Search across 12 crystals that contain germanium. Target mean nearest-neighbour distance: 1.5249 Å ± 0.0300 Å. Each candidate is run with PBE in CP2K.

Mean atomic mass is already known for all candidates:

| candidate | structure | mean atomic mass (u) |
|---|---|---|
| Ti2GeO6 | C2 | 29 |
| Hf3CoPd2Ge3 | Amm2 | 114 |
| ZrTiSiGe | Pmmm | 60 |
| Ru2Os2GeSn3 | P1 | 126 |
| Zr2Ge2SnC | I-4m2 | 76 |
| Ni4Si3Ge | Pm | 49 |
| TiSiGe2N4 | I-4 | 35 |
| Ge2PbC3 | P3m1 | 65 |
| Ti2TaPd3Ge3 | Amm2 | 90 |
| MgGeC2N4 | C2/m | 22 |
| Hf2SiGeO8 | C2 | 49 |
| GeSnSb4S8 | P1 | 67 |

For crystals that contain germanium, a higher mean atomic mass has mostly gone with a larger mean nearest-neighbour distance in earlier results. That trend steers the selection.

First candidate: Ru2Os2GeSn3. Mean nearest-neighbour distance: 2.5893 Å.

The result is above target, so TiSiGe2N4, with a lower mean atomic mass of 35 u, is next. It gives 1.9342 Å.

This is too high, so a crystal with a lower mean atomic mass comes next: MgGeC2N4, whose mean atomic mass is 22 u. It gives 1.5069 Å.

Target met. This crystal ends the search after three runs.